A target formation energy among crystals that contain lead

To find which of 11 crystals that contain lead reaches a formation energy of -1.8263 eV/atom within 0.0800 eV/atom, the candidates are calculated one by one with PBE in VASP.

Listed in the following table is the mean nearest-neighbour distance of each candidate, as obtained in earlier calculations.

| candidate | mean nearest-neighbour distance (Å) |
|---|---|
| Sr2SnPbO6 (Fm-3m) | 2.25 |
| Ba2Hf4SnPbO12 (Pmm2) | 2.16 |
| HgPb3Te4 (R3m) | 3.03 |
| GaIn10Pb (C2) | 3.29 |
| Li4ZrPbO6 (C2) | 2.09 |
| MgPb3Se4 (R-3m) | 2.99 |
| SnPbSeS (P4/mmm) | 3.02 |
| PbTiO3 (R32) | 2.07 |
| Pb2As2O7 (Fd-3m) | 2.05 |
| Sn2PbTe2Se (P-3m1) | 3.14 |
| MgPb2Se2S (P-3m1) | 2.90 |

Among crystals that contain lead, a larger mean nearest-neighbour distance has mostly gone with a higher formation energy in earlier results, and the choice of candidates follows this. For MgPb2Se2S, the first candidate, the formation energy comes out as -0.7564 eV/atom. The result is too high, so the next candidate should have a smaller mean nearest-neighbour distance: Sr2SnPbO6, at 2.25 Å, which gives -1.8802 eV/atom. Here the tolerance is met, and this crystal is the one that was looked for.